We're looking through 16 crystals that contain aluminium for a minimum direct gap of 0.798 eV, with a tolerance of 0.080 eV. The minimum direct gap of each candidate is calculated with r2SCAN+D3(BJ) in VASP 6.6.1 as we go.

We can write down the formation energy for each candidate, since earlier calculations already give it:

```
candidate    structure  formation energy (eV/atom)
Al4In3As3P4        R3m                     -0.4975
AlBN2             Pmm2                     -1.0061
Al8Se5S3            Cm                     -0.8972
AlB7Sb8           Pmm2                      0.8777
AlGa2BAs4         Pmm2                      0.2545
Al2Ga6TeSe7       P3m1                     -0.6706
AlGa2P3          I-4m2                     -0.5854
Al8Te2Se3S3         Cm                     -0.7632
AlB2N3             R32                     -0.9475
AlGa2BN4          Pmm2                     -0.4420
Al3Sb2As         I-4m2                     -0.3112
AlSnPS            P3m1                     -0.4774
AlPO4            I-42m                     -2.5750
AlB3As2N2         Imm2                     -0.1092
AlB7As8           Fmm2                      0.3878
AlAuS2           I-42d                     -0.7540
```

Because earlier results for crystals that contain aluminium show a higher formation energy mostly paired with a smaller minimum direct gap, the formation energy guides which candidate to try. Starting with AlGa2BAs4, we get a minimum direct gap of 1.251 eV. The result exceeds the target, and the search turns to a higher formation energy. The choice is AlB7As8, at 0.3878 eV/atom, which yields 0.847 eV. So this is the crystal we were looking for.